**Screening crystals of space group C2/m by density of states near the Fermi level**

We set out to find which of 13 crystals of space group C2/m has a density of states near the Fermi level of 0.20 states/eV per atom, within 0.03 states/eV per atom, calculating the density of states near the Fermi level with PBEsol in CP2K for one candidate at a time.

Earlier calculations have already given the mean nearest-neighbour distance for every candidate, and these values are collected in the following table.

```
candidate  mean nearest-neighbour distance (Å)
Sc4ZnPt                                  2.803
HfNb4N5                                  2.178
ZrNb4N5                                  2.177
Ti4ZnPt                                  2.706
BaZrAl8                                  2.713
InBP2                                    2.047
WAs2                                     2.560
TiNb4N5                                  2.148
Hf4ZnPt                                  2.856
TaW2Si6                                  2.629
Cu3Pt                                    2.553
HfW2Si6                                  2.630
VCr2Te4                                  2.724
```

Among crystals of space group C2/m, a larger mean nearest-neighbour distance has generally gone together with a higher density of states near the Fermi level in earlier results, so the search was steered accordingly.

We began with Hf4ZnPt and obtained a density of states near the Fermi level of 0.62 states/eV per atom.

This is too high, so we turned next to a crystal with a smaller mean nearest-neighbour distance, namely Cu3Pt, whose mean nearest-neighbour distance is 2.553 Å. It gave 0.38 states/eV per atom.

Since the value lay above the target, the next candidate was HfNb4N5, which has a smaller mean nearest-neighbour distance of 2.178 Å, and its calculation returned 0.39 states/eV per atom.

The calculation for HfNb4N5 did not follow the rule of thumb and led away from the target, so the mean nearest-neighbour distance cannot be the whole story. We pressed on with the remaining candidates. Since the value lay above the target, the next candidate was InBP2, which has a smaller mean nearest-neighbour distance of 2.047 Å, and its calculation returned 0.20 states/eV per atom.

The search therefore stopped with this crystal as the one being looked for.